### Selecting from crystals of space group P-3m1 that contain oxygen by band gap

The aim is to find, among 14 crystals of space group P-3m1 that contain oxygen, a crystal whose band gap is 0.879 eV within 0.100 eV. Each candidate is calculated in turn with PBE in VASP 6.6.1.

Earlier calculations supply the formation energy for all candidates, which are listed here.

| candidate | formation energy (eV/atom) |
|---|---|
| Sc2GaInO6 | -2.466 |
| HfAl2PbO6 | -2.550 |
| AlGa4In3O12 | -1.827 |
| ZrHf2O6 | -3.449 |
| Sr3Nb2CdO9 | -2.662 |
| BaSr2MgSi2O8 | -2.993 |
| BaSr2Pb3O9 | -1.629 |
| Cs3Ta2NbO9 | -2.345 |
| NaCoO2 | -1.283 |
| Sr4Nb2O9 | -2.893 |
| La3Al2GaO9 | -3.080 |
| Ba3ZrHf2O9 | -3.352 |
| LaGa2BiO6 | -2.016 |
| MgNb2Pb3O9 | -2.117 |

Earlier results for crystals of space group P-3m1 that contain oxygen link formation energy and band gap: where the formation energy is higher, the band gap is mostly smaller. This rule guides the search.

1. Cs3Ta2NbO9 comes first. Its band gap is 1.664 eV.
2. That is too high, so a crystal with a higher formation energy comes next: AlGa4In3O12, with -1.827 eV/atom. It gives 1.613 eV.
3. The result is too high. Next is NaCoO2, whose formation energy is higher at -1.283 eV/atom, and it gives 0.930 eV.

It is therefore the crystal that was sought, and no further candidates need checking.